Finding the strain along [001] under uniaxial stress that gives MgFeF4 (Cmmm) a wanted volume per atom

Here we search for the strain along [001] under uniaxial stress that gives MgFeF4 (Cmmm) a volume per atom of 12.12 Å³, within 0.01 Å³, using PBE in SIESTA 5.4.2. Keep in mind that runs can be done at -2.25, -1.5, -0.75 and 0 % and nowhere in between.

The search begins at 0 %, which gives 12.15 Å³. So far the result is too high. We know that stretching a crystal usually gives it more volume, so we move to -1.5 % and get 12.09 Å³.

From the last two runs, a linear estimate puts the target at about -0.75 %. At -0.75 %, the nearest available setting, the result is 12.12 Å³. That is close enough to the target of 12.12 Å³, and we are done after three runs.